The aim is to find the strain along [111] under uniaxial stress at which CeZrNi4 (F-43m) has a density of 9.036 g/cm³ to within 0.006 g/cm³, using PBEsol in GPAW 26.7.0. The settings open to us are limited to 0, +1, +2 and +3 %.

A first calculation at 0 % yields 9.113 g/cm³.

Stretching a crystal usually lowers its density, as is well established. With the value too high, the search moves to +1 % and obtains 9.076 g/cm³.

The last two points, joined by a straight line, meet the target at about +2.1 %. We used +2 %, the nearest setting, which gives 9.037 g/cm³.

At +2 % the result, 9.037 g/cm³, meets the target. The search needed three runs.